### Crystals of three elements screened by formation energy

We seek, among 16 crystals of three elements, one whose formation energy is -2.27 eV/atom within 0.10 eV/atom, calculating the formation energy of one candidate at a time with r2SCAN in the unnamed plane-wave code.

The mean atomic mass of each candidate is already known:

```
candidate	mean atomic mass (u)
Si5Ge5Sn2 (P3m1)	61.7
Ca2Nb2O7 (C2/m)	34.4
NiPdW2 (Pmmm)	133.2
Ca5ZnO6 (Amm2)	30.1
SiGe3O8 (C2)	31.2
Mn2ZnO6 (P-31m)	30.1
KNa2Cl3 (Immm)	31.9
CaLiF3 (cubic perovskite)	20.8
TaGaO4 (P2/c)	52.4
CaPt6B2 (P6/mmm)	136.9
TaW3Mo (Fmm2)	165.7
NaCrO2 (R-3m)	26.7
Ti7VC4 (R3m)	36.2
Ni4Si3Sn (R3)	54.7
Cu2PtO4 (I4_1/a)	55.2
Zr2TiSi2 (P4/mbm)	57.3
```

Trend for crystals of three elements from earlier results: higher mean atomic mass, mostly higher formation energy. The candidates are chosen accordingly.

Starting with CaPt6B2, the formation energy comes out as -0.65 eV/atom.

The result exceeds the target. Next: Zr2TiSi2, whose mean atomic mass is lower (57.3 u). Result: -0.90 eV/atom.

Too high, so a crystal with a lower mean atomic mass is next: CaLiF3, with mean atomic mass 20.8 u. It gives -3.66 eV/atom.

Linear estimate from the last two results: mean atomic mass about 39.2 u. Closest remaining candidate: Ti7VC4, at 36.2 u. Result: -0.75 eV/atom.

Estimate (straight line, last two results): mean atomic mass of 28.2 u. Remaining candidate closest to it: NaCrO2, 26.7 u. Result: -2.28 eV/atom.

This meets the target of -2.27 eV/atom, so the search ends with this crystal.